This search determines the shear strain between [110] and [001] that gives BAs (zinc blende) a minimum direct gap of 3.31 eV within 0.02 eV. Each run is an r2SCAN calculation in VASP 6.6.1. No runs can be made at settings other than 0, +1.12, +2.25 and +3.38 %.

Starting at 0 %, the result is 3.44 eV. The first run used the setting at one end of the range. Its value was too high. Only settings on one side are left, so +1.12 % is next. It gives 3.30 eV. This meets the target within the tolerance. The search ends after two runs.